### Matching a target effective electron mass within crystals that contain yttrium

Find one of 11 crystals that contain yttrium whose effective electron mass is 0.26 mₑ, within 0.02 mₑ. You compute the candidates one after another using vdW-DF-cx in SIESTA 5.4.2. We start from known values. The next table gives the band gap of each candidate from earlier work.

| candidate | structure | band gap (eV) |
|---|---|---|
| LuYO3 | R32 | 4.2 |
| YClO | P4/nmm | 5.0 |
| LaYAl2S6 | R32 | 1.3 |
| YAlO3 | R32 | 4.0 |
| YAlO3 | I4/mcm | 3.6 |
| Cs2Y2Hg2Se5S | Amm2 | 1.6 |
| LaYAg2W4O16 | C2 | 2.7 |
| YSc6InN8 | Cmmm | 0.4 |
| YInO3 | R32 | 2.4 |
| CsYHgSe3 | Cmcm | 1.5 |
| Y2ScAlN4 | Cmmm | 0.4 |

The choice follows a trend from earlier results for crystals that contain yttrium. Where the band gap is larger, the effective electron mass is mostly larger as well. The search begins with LaYAl2S6. The calculation yields an effective electron mass of 0.78 mₑ. That is too high, so the next candidate has a smaller band gap: YSc6InN8, with 0.4 eV. It gives 0.25 mₑ. That matches the target of 0.26 mₑ, and the search ends after two runs.